### Searching crystals of two elements for a target effective hole mass

Using GLLB-SC in GPAW, we calculate the effective hole mass of 9 crystals of two elements one at a time until we find one that reaches 0.530 mₑ within 0.090 mₑ. Before these calculations were made, the crystal structures had been relaxed with a different method, PBEsol. Before starting, we list the band gap of each candidate, which is known from earlier calculations.

| candidate | band gap (eV) |
|---|---|
| PbF2 (Pnma) | 7.0 |
| ZnF2 (P3_121) | 7.4 |
| CsO (Immm) | 4.7 |
| GaP (wurtzite) | 2.3 |
| SiO2 (Fddd) | 9.8 |
| Al2Te3 (R3) | 1.7 |
| Na2Se (antifluorite) | 4.8 |
| CdF2 (P6_222) | 7.6 |
| SnO2 (I4_1/amd) | 3.9 |

Earlier results for crystals of two elements show that those with a larger band gap mostly have a larger effective hole mass, and this guides our choice among the candidates. Our first choice is CsO, for which we obtain 1.658 mₑ. This is too high, so a crystal with a smaller band gap is chosen next: Al2Te3, with a band gap of 1.7 eV. It gives 0.475 mₑ. With this result inside the tolerance, we have found the crystal we were looking for.